# Volume per atom of KI (rock salt) tuned by pressure

Calculations with PET-MAD-S 1.6 in UPET 0.3.1 were used to find the pressure that brought the volume per atom of KI (rock salt) to 44.6 Å³, within 0.6 Å³. Settings available for the runs: 0, 2, 4, 6 and 8 GPa. Nothing in between could be run.

A first calculation at 8 GPa gave 32.5 Å³. Since the value was too low and pressure lowers the volume per atom, the setting was moved to 6 GPa. That run gave 34.1 Å³. The change went toward the target but did not reach it. A run further on, at 4 GPa, gave 36.2 Å³.

Still short of the target after a step in the right direction, so the setting was moved on to 2 GPa. Result: 39.1 Å³. Fitting a straight line to the last two runs gave about -1.8 GPa. The closest setting on hand, 0 GPa, was run next and gave 44.3 Å³. The search ended here, since the result was inside the tolerance. Total: five runs.

Each run described above is listed here in the order it was done.

```
pressure (GPa)	volume per atom (Å³)
8	32.5
6	34.1
4	36.2
2	39.1
0	44.3
```